Finding a wanted density among crystals that contain tin

My question here is which of 11 crystals that contain tin reaches a density of 6.005 g/cm³, with a tolerance of 0.200 g/cm³. I answered it by calculating candidates one after another with LDA in VASP.

The table below gives the mean atomic mass of every candidate, which was known before the search began.

```
candidate	structure	mean atomic mass (u)
BaCaSn2O6	Pm	51.08
Ge2SnTe2Se	P-3m1	99.69
Si7GeSnC7	R3m	29.50
GeSn	NiAs type	95.67
Hf3SnSe8	C2/m	107.16
SnSiO4	C2	35.13
MgGe2SnN4	Cm	43.04
AgAuSn2	P-3m1	135.56
Sn3N4	P6_3/m	58.88
SiSn	CsCl type	73.40
HfSnC2	P-4m2	80.31
```

To choose among the candidates, I rely on a trend seen in earlier results for crystals that contain tin: where the mean atomic mass is higher, the density is mostly higher as well.

I began with HfSnC2, for which the density comes out as 8.562 g/cm³. Since the value exceeds the target, the next candidate should have a lower mean atomic mass. I chose SnSiO4 (35.13 u) and obtained 3.373 g/cm³. A straight line through the last two results puts the target at a mean atomic mass of about 58.05 u. Of the remaining candidates, Sn3N4 comes nearest, at 58.88 u, and it gives 6.027 g/cm³. This is the crystal I was looking for, so the search ends here, after three runs.